Finding the pressure that gives MoS2 (2H-MoS2 type) a chosen volume per atom

The question here is at which pressure the volume per atom of MoS2 (2H-MoS2 type) reaches 14.19 Å³, within 0.30 Å³. We answer it with calculations using PBEsol in the unnamed code. Results can be looked up for the settings -2, -1, 0, 3, 7, 15, 30, 50 and 75 GPa, but not for any intermediate setting.

A first calculation at 0 GPa yields 16.34 Å³. We know that pressure lowers the volume per atom. With the value too high, the next run uses 30 GPa and gives 13.23 Å³. Drawing a straight line through the last two results, we expect the target at about 20.7 GPa. The run at 15 GPa, the nearest setting we can use, gives 14.32 Å³. Since this is within the tolerance, the search is complete.